**Picking one of the crystals of space group Amm2 that contain nickel by its volume per atom**

Using MEAM in LAMMPS, we calculate the volume per atom of 8 crystals of space group Amm2 that contain nickel, one at a time, until we find one at 15.072 Å³ within 0.100 Å³. The following table gives the known mean atomic mass for every candidate.

\begin{tabular}{lr}
\hline
candidate & mean atomic mass (u) \\
\hline
MnFe2Co2Ni7 & 57.9 \\
TiAl4Ni & 35.7 \\
MnFe3CoNi3 & 57.2 \\
Ti3Ni5 & 54.6 \\
Fe4CoNi & 56.8 \\
MnCoNi6 & 58.3 \\
Fe3Co4Ni & 57.7 \\
TiAlNi & 44.5 \\
\hline
\end{tabular}

For crystals of space group Amm2 that contain nickel, earlier results point to an opposite trend: a higher mean atomic mass mostly means a smaller volume per atom. That trend guides our choice.

Our first calculation is for Ti3Ni5, with a result of 12.828 Å³.

Too low. The next candidate should have a lower mean atomic mass, so we pick TiAlNi, with 44.5 u, and get 14.072 Å³.

A linear estimate from the last two results suggests a mean atomic mass of roughly 36.4 u. TiAl4Ni, with 35.7 u, is the nearest candidate left, and its result is 15.013 Å³.

This crystal matches the target of 15.072 Å³, so the search ends after three runs.